We ask at which biaxial strain in the (001) plane the Fermi velocity of NaInO (P4/mmm) reaches 5.546 ×10⁵ m/s, within 0.008 ×10⁵ m/s, and answer this with PBE calculations in FLEUR. Structural relaxation was carried out separately, with PBEsol, ahead of these calculations. Runs are available at -0.5, 0, +0.5 and +1 % and at no other settings.

A first run at 0 % returns 5.592 ×10⁵ m/s. The value lies above the target. With only one point we cannot tell the direction, so we tried −0.5 % next and obtained 5.651 ×10⁵ m/s.

Following a straight line through the two most recent runs, we expect the target around +0.39 %. At +0.5 %, the nearest available setting, we obtain 5.542 ×10⁵ m/s. This is within the tolerance of the target value, so the search ends here after three runs.